This part asks at which biaxial strain in the (0001) plane the strain normal to the plane of Hg2AsF (P-6m2) comes to -0.22 %, with a tolerance of 0.05 %. To answer this, calculations were run with PET-OMat-S in UPET. Calculations can only be carried out at the following settings: -1.5, -0.75, +0.75 and +1.5 %.

The search starts at -1.5 %, where the result is 0.60 %.

The current result is too high. From physics it is known that a crystal that is stretched in a plane usually gets thinner across it. Following this, the next run used +0.75 % and gave -0.21 %.

This result is close enough to the target of -0.22 %, and the search stops after two runs.